Crystals of space group Pc: picking a crystal by its formation energy

Which of 12 crystals of space group Pc has a formation energy of -3.1390 eV/atom, within 0.1000 eV/atom? You calculate the formation energy for one candidate at a time with MACE-MPA-0 in MACE. The table below lists the mean nearest-neighbour distance of each candidate, taken from earlier calculations.

```
candidate   mean nearest-neighbour distance (Å)
Fe2GeSeS2                                  2.24
Zn2SiGeP4                                  2.31
Sc3InO6                                    2.09
SnSeS                                      2.48
Zn2SiGeAs4                                 2.43
Y3InO6                                     2.22
ZrHfO4                                     2.09
Si3Ge3Sn2                                  2.47
Zn2SiGeSb4                                 2.63
Zn2SiGeN4                                  1.87
TaBiP4O10                                  1.67
GaInAsP                                    2.46
```

Earlier results for crystals of space group Pc show that a larger mean nearest-neighbour distance mostly goes with a higher formation energy. We use this to choose the next candidate.

The search begins with ZrHfO4. The calculation yields a formation energy of -3.6054 eV/atom. To raise the value, you take Y3InO6, with a larger mean nearest-neighbour distance (2.22 Å), and obtain -3.1466 eV/atom. The value is close enough to -3.1390 eV/atom, so this crystal is the answer.